This search concerns WMoSe2S2 (Cm). We want its volume per atom to come to 18.83 Å³, within 0.04 Å³, by choosing the biaxial strain in the (100) plane. Each setting is calculated with r2SCAN+D3(BJ) in VASP 6.6.1. Only a fixed set of settings is available. These are -1.5, -0.75, 0, +0.75 and +1.5 %.

We start at 0 %. The result is 19.24 Å³. So far the result is too high. Since stretching a crystal usually gives it more volume, we move to -1.5 %. The result is 18.83 Å³. This value is close enough to the target. No further runs are needed.